At which share of As replaced by P does the density of CaCdAsCl (P-6m2) reach 3.66 g/cm³, within 0.02 g/cm³? Calculations with PET-OMat-S+D3(BJ) in UPET answer this. The available settings are limited to 0, 25, 50, 75 and 100 %.

A first calculation at 100 % yields 3.42 g/cm³. Run one, at the end of the available range, fell short of the target. This left settings on a single side only. The next choice was 50 %, with a result of 3.65 g/cm³. The target of 3.66 g/cm³ is met within the tolerance, and the search is complete.